Here we search 11 crystals of space group P6/mmm for a density of 1.52 g/cm³. The tolerance is 0.20 g/cm³. We calculate one candidate after the other with r2SCAN in the unnamed code. Each candidate comes with a known mean atomic mass, listed here:

```
candidate  mean atomic mass (u)
Co                        58.93
Te                       127.60
HfBe2                     65.50
V2I                       76.26
AlNi2                     48.12
Hg3S                     158.46
Mo                        95.95
AlSe2                     61.64
Ti2Hg                     98.77
Mg                        24.30
Re                       186.21
```

We can lean on earlier results for crystals of space group P6/mmm. In those, crystals with a higher mean atomic mass mostly had a higher density. The choice follows this trend.

Our first calculation is for Co. It gives 9.06 g/cm³. We are above the target. So we look for a lower mean atomic mass. Mg, at 24.30 u, gives 1.62 g/cm³. So the search ends here, after two runs. This is the crystal we wanted.